# Effect of share of Br replaced by Cl on the density of MgCrPBr (Pmm2)

The question is which share of Br replaced by Cl brings the density of MgCrPBr (Pmm2) to 2.669 g/cm³, within 0.030 g/cm³. It is answered with PBEsol in VASP. Values are available at 0, 25, 50, 75 and 100 %. Other settings have no entries.

The first run, at 25 %, gives 3.072 g/cm³. The result is above the target. A second run at 50 % shows the direction. It gives 2.944 g/cm³. This is closer, but not close enough. We go further, to 75 %. The result is 2.809 g/cm³. Moving further in the same direction, we run at 100 %. This gives 2.683 g/cm³. This is within the tolerance. The search ends here.

The runs are listed here in the order they were made.

\begin{tabular}{lr}
\hline
share replaced (\%) & density (g/cm³) \\
\hline
25 & 3.072 \\
50 & 2.944 \\
75 & 2.809 \\
100 & 2.683 \\
\hline
\end{tabular}